This search looks among 14 crystals that contain bromine for one whose band gap equals 0.986 eV, within 0.200 eV. Candidates are calculated one after the other with HSE06@PBE in GPAW. Before these calculations, the structures had been relaxed with a different method, PBEsol.

Each candidate's mean atomic mass is already known. The table below lists these values.

| candidate | mean atomic mass (u) |
|---|---|
| CsGeBr3 (R3m) | 89.05 |
| K4BrF3 (Pm-3m) | 36.66 |
| Cs3NaIBrCl2 (P4/mmm) | 87.43 |
| Cs2NaLaBr2Cl4 (I4/mmm) | 72.93 |
| Na3BrCl2 (Immm) | 36.63 |
| Cs2AgAsBr6 (Fm-3m) | 92.80 |
| Cs2GePbIBr5 (I4mm) | 107.21 |
| Cs2SnI4Br2 (I4/mmm) | 116.88 |
| KH2BrCl2O (Pc) | 29.70 |
| CsHgBr3 (P6_3/mmc) | 114.64 |
| Cs2Pb2Br3Cl3 (Pmm2) | 102.63 |
| KPbBr3 (cubic perovskite) | 97.20 |
| Na5LiBr2Cl4 (C2) | 35.29 |
| RbGeI2Br (Cm) | 98.36 |

Earlier results for crystals that contain bromine show that those with a higher mean atomic mass mostly have a smaller band gap. The next candidate is chosen with this in mind. Starting with Cs2Pb2Br3Cl3, the calculated band gap is 2.358 eV. Since the value is too high, a candidate with a higher mean atomic mass is chosen next. This is Cs2SnI4Br2, whose mean atomic mass is 116.88 u, and its result is 0.884 eV. That meets the target of 0.986 eV within the tolerance, and the search stops after two runs.